### Mean nearest-neighbour distance of Si2GeO6 (C222) as a function of biaxial strain in the (001) plane

For Si2GeO6 (C222), the biaxial strain in the (001) plane is sought at which the mean nearest-neighbour distance equals 1.633 Å to within 0.001 Å. The runs are done with CHGNet 0.3.0 in the chgnet package. The available settings are limited to -2.4, -1.2, 0, +1.2 and +2.4 %.

The search starts at +2.4 %, which gives 1.644 Å. So far the value was too high. The next setting, +1.2 %, lies on the side indicated by the fact that stretching a crystal usually moves its atoms apart. Its result was 1.641 Å. A linear estimate points to roughly -2.0 %, so the next run is at the nearest setting, -2.4 %. It gives 1.633 Å. This lies within the tolerance of the target, so the search ends.

All runs are listed below in the order in which they were carried out.

| strain (%) | mean nearest-neighbour distance (Å) |
|---|---|
| 2.4 | 1.644 |
| 1.2 | 1.641 |
| -2.4 | 1.633 |